Which of these 8 crystals that contain nitrogen has a minimum direct gap of 3.402 eV, within 0.200 eV? To answer that, the candidates were calculated one at a time with r2SCAN in Quantum ESPRESSO. The structures were not relaxed with the same method. That step had been done with LDA beforehand. Before starting, we already had the mean atomic mass for all candidates, given in the following table.

<table>
<tr><th>candidate</th><th>structure</th><th>mean atomic mass (u)</th></tr>
<tr><td>KNaH4N2</td><td>Pm</td><td>11.77</td></tr>
<tr><td>RbKH4N2</td><td>Pm</td><td>19.58</td></tr>
<tr><td>AlB2N3</td><td>P6_3mc</td><td>15.10</td></tr>
<tr><td>BN</td><td>wurtzite</td><td>12.41</td></tr>
<tr><td>TaNbN2</td><td>Imm2</td><td>75.47</td></tr>
<tr><td>KNO3</td><td>Pnma</td><td>20.22</td></tr>
<tr><td>ScN</td><td>P6_3/mmc</td><td>29.48</td></tr>
<tr><td>KLi2BN2</td><td>I4/mmm</td><td>15.30</td></tr>
</table>

The choice is guided by earlier results for crystals that contain nitrogen: in those, a higher mean atomic mass mostly came with a smaller minimum direct gap.

Starting with ScN, the calculated minimum direct gap is 1.531 eV. Too low, so the next choice is a crystal whose mean atomic mass is lower. That is AlB2N3, at 15.10 u, and it comes out at 5.614 eV. Drawing a straight line through the last two points, the target should lie near a mean atomic mass of 22.89 u. The closest remaining candidate is KNO3 at 20.22 u, which gives 3.370 eV. This crystal is the answer, since its result is within the tolerance of the target.